# Strain along [0001] under uniaxial stress as a handle on the density of Gd2O3 (P-3m1)

Let's find, for Gd2O3 (P-3m1), the strain along [0001] under uniaxial stress at which the density is 8.25 g/cm³, allowing 0.01 g/cm³ either way. The calculations are done with PBE in VASP. Our options for the calculation are 0, +0.8, +1.6 and +2.4 %. Any answer has to be one of these.

We start at 0 % and get 8.32 g/cm³. With the value too high, and given that stretching a crystal usually lowers its density, the next setting to try is +0.8 %. It gives 8.29 g/cm³. A linear estimate from the last two runs points to about +1.87 %. Taking the nearest available setting, +1.6 %, we get 8.25 g/cm³. Close enough to 8.25 g/cm³, and the search ends after three runs.